To find where the electron affinity of KI (CsCl type) comes to 2.186 eV, within 0.005 eV, we vary the thickness of a film with (110) faces and calculate each setting with PBEsol+D3 in PySCF 2.15.1. The atomic positions and cell shapes are relaxed beforehand with PBE. Only the settings 6.1, 9.2, 12.3 and 15.4 Å are available for calculation.

Starting at 12.3 Å, we get 2.165 eV. Too low. To find the direction, we add a run at 6.1 Å and obtain 2.082 eV. Since the step worsened the result, the next run lies on the opposite side, at 15.4 Å. It gives 2.183 eV. That meets the target of 2.186 eV within the tolerance, so no further runs are needed.